The density of LaH2 (fluorite) should come to 5.369 g/cm³ (tolerance 0.005 g/cm³). The biaxial strain in the (001) plane is varied, and each setting is calculated with PBEsol in the unnamed code. Calculations are limited to -1, -0.5, 0, +0.5 and +1 %.

Starting at 0 %, the calculation gives 5.344 g/cm³.

Current value too low. As stretching a crystal usually lowers its density, -0.5 % is the setting to try now. It gives 5.367 g/cm³.

Target reached, and the search ends after two runs.